The aim here is to find the pressure at which Zr (hcp) attains a basal-plane Drude plasma energy of 3.98 eV, to within 0.02 eV. The answer comes from calculations with PBEsol, run in Quantum ESPRESSO 7.5. Calculations are available only at the following settings: 0, 2, 4 and 8 GPa.

The first run, at 2 GPa, gives 4.07 eV. Too high, then, though one run cannot tell which way to adjust. A second run at 8 GPa produces 4.39 eV. On a linear estimate from the last two runs, the target lies near 0.3 GPa. The nearest setting on offer is 0 GPa, with a result of 3.98 eV. The value is acceptably close to 3.98 eV, and no further runs are required.